Calculations with PBEsol in Quantum ESPRESSO 7.5, made for one candidate at a time, are used to identify which of 11 crystals that contain lithium has an effective electron mass of 0.716 mₑ, within 0.020 mₑ. Structural relaxation preceded the calculations and was carried out with PBE. For each candidate, the band gap is known from earlier calculations and is given here.

| candidate | structure | band gap (eV) |
|---|---|---|
| Li2SnF6 | P-31m | 4.909 |
| Li2TaAsO6 | R3 | 2.865 |
| Na2LiN3O6 | Imm2 | 2.203 |
| NaLi2C3N3O3 | Cm | 4.559 |
| Na2LiC3N3O3 | Cm | 4.451 |
| NaLi2F3 | I4/mmm | 7.163 |
| LiIO4 | I4_1/a | 2.040 |
| Ba2Li2Mg2O5 | P-3m1 | 1.726 |
| LiInTe2 | I4/mcm | 0.396 |
| Li2PtH4 | I4/mmm | 1.800 |
| Li2CdSiO4 | C222_1 | 2.784 |

Among crystals that contain lithium, a larger band gap has mostly gone with a larger effective electron mass in earlier results. The choice of candidate follows this. As a starting point, Na2LiN3O6 is calculated, giving an effective electron mass of 4.321 mₑ. This is too high, so a crystal with a smaller band gap comes next: LiInTe2, whose band gap is 0.396 eV. It gives 0.211 mₑ. A larger band gap is needed after this low result, and Ba2Li2Mg2O5, at 1.726 eV, is calculated next, giving 0.705 mₑ. Since its value falls within the tolerance, this crystal is the one sought.